The density of crystals that contain indium: a search for a target value

Among 10 crystals that contain indium, which one has a density of 7.620 g/cm³, within 0.100 g/cm³? To answer this, we calculate the density with PBE in VASP, one candidate after another.

For every candidate, the mean atomic mass is already known. The table lists it.

| candidate | structure | mean atomic mass (u) |
|---|---|---|
| InFe2H3 | P-6m2 | 38.26 |
| Ga3InP4 | P-43m | 55.99 |
| In2O3 | Ia-3 | 55.53 |
| In2SbAs | P-4m2 | 106.58 |
| CaIn2As2 | P6_3/mmc | 83.91 |
| In4PtSe | P4/mmm | 122.22 |
| In2SiS | Pbam | 72.45 |
| Al3InN4 | P3m1 | 31.47 |
| InHgH3 | P6_3/mmc | 63.69 |
| Ga3InP4 | P4/mmm | 55.99 |

Among crystals that contain indium, a higher mean atomic mass mostly goes with a higher density. We use this to guide the search.

The starting candidate is InHgH3. The value obtained is 4.442 g/cm³. This is too low. The next candidate should have a higher mean atomic mass. We take In2SbAs, with a mean atomic mass of 106.58 u. It gives 5.340 g/cm³. The value is too low. A higher mean atomic mass is called for, so In4PtSe comes next (122.22 u). The result is 7.629 g/cm³. The search is complete after three runs. This is the crystal sought.